# Finding the strain along [100] under uniaxial stress that gives AlB2PN2 (I-4m2) the wanted mean nearest-neighbour distance

This entry searches for the strain along [100] under uniaxial stress at which the mean nearest-neighbour distance of AlB2PN2 (I-4m2) is 1.747 Å, allowing 0.001 Å. LDA calculations in VASP 6.6.1 supply the values. Runs are possible only at the following settings: -3.6, -2.4, -1.2 and 0 %.

At 0 % the result is 1.754 Å. So far the result is too high. It is known that stretching a crystal usually moves its atoms apart. That points to −2.4 % as the next setting, and it gives 1.739 Å.

Linearly, the last two runs point to about −1.1 %. The run at −1.2 %, as close as the settings allow, gives 1.747 Å. The target of 1.747 Å is now met within the tolerance, so the search ends after three runs.